Goal: find a crystal among 10 crystals that contain lead with an effective hole mass of 0.78 mₑ ± 0.05 mₑ. Each candidate gets its own r2SCAN run in VASP. Structures: relaxed earlier with rev-vdW-DF2, then used as they were.

Earlier calculations give the band gap of every candidate, listed below.

| candidate | structure | band gap (eV) |
|---|---|---|
| ZnPbSeS | P6_3mc | 0.91 |
| SnPbO2 | Cmc2_1 | 1.76 |
| GePbO2 | Cm | 1.74 |
| Sn2Pb2Te3Se | Pm | 0.56 |
| Pb4TeSeS2 | Pmm2 | 0.41 |
| SnPbO2 | Cm | 1.64 |
| PbTe | Cmcm | 0.89 |
| PbS | Cmcm | 1.40 |
| MgPbI4 | R-3m | 1.80 |
| MgPbO2 | Amm2 | 1.01 |

Among crystals that contain lead, a larger band gap has mostly gone with a larger effective hole mass in earlier results, so the search uses that as a guide.

Starting with ZnPbSeS, the calculated effective hole mass is 0.53 mₑ. The result is below the target, so the next candidate should have a larger band gap. MgPbO2 has 1.01 eV and comes out at 0.76 mₑ. That is the one. Finished after two runs.